**A target ionisation energy among films with (100) faces**

I searched 14 films with (100) faces for an ionisation energy of 8.6 eV, allowing 0.1 eV either way, calculating one candidate at a time with LDA in CP2K. The geometries were relaxed with r2SCAN in a separate step before I ran these calculations.

Here are the candidates with their band gap, as found in earlier calculations:

\begin{tabular}{lrrr}
\hline
candidate & crystal structure & film & band gap (eV) \\
\hline
InAgS2(100) & Pna2\_1 & 10.5 Å & 0.80 \\
Zn5SeS4(100) & Imm2 & 3.8 Å & 2.79 \\
La2SbTe3(100) & P4/nmm & 8.8 Å & 0.20 \\
NaNiO2(100) & C2/m & 5.0 Å & 0.21 \\
SiSn(100) & Imm2 & 4.2 Å, H-capped & 1.84 \\
GaAlAs2(100) & Pmn2\_1 & 8.1 Å & 1.09 \\
In5Sb3P2(100) & Imm2 & 6.6 Å & 0.37 \\
Al2Ga3As5(100) & I-4m2 & 4.0 Å & 1.70 \\
AlInAs2(100) & Pmn2\_1 & 8.3 Å & 1.25 \\
YSc4N5(100) & I4/m & 10.8 Å & 0.25 \\
Si3Sn(100) & P2/m & 17.1 Å, H-capped & 0.37 \\
Sc2GeTe4(100) & I-4m2 & 5.9 Å & 0.77 \\
Ga3In2SbAs4(100) & I-4m2 & 8.4 Å & 0.48 \\
KHF2(100) & I4/mcm & 11.2 Å & 6.83 \\
\hline
\end{tabular}

Earlier results show that, among films with (100) faces, a larger band gap mostly goes with a higher ionisation energy. This guided which candidate I tried next.

I started with NaNiO2(100), whose ionisation energy came out as 6.8 eV.

Since the result was too low, the next candidate needed a larger band gap. I chose Zn5SeS4(100), with 2.79 eV, and got 6.1 eV.

With Zn5SeS4(100) the value moved away from the target, which the rule of thumb did not predict. The band gap is not the whole story, and I continued. To bring the value up, I turned to a crystal with a larger band gap. That was KHF2(100), at 6.83 eV, which gave 8.6 eV.

That matches the target of 8.6 eV within the tolerance, which makes this crystal the one sought. The search took three runs.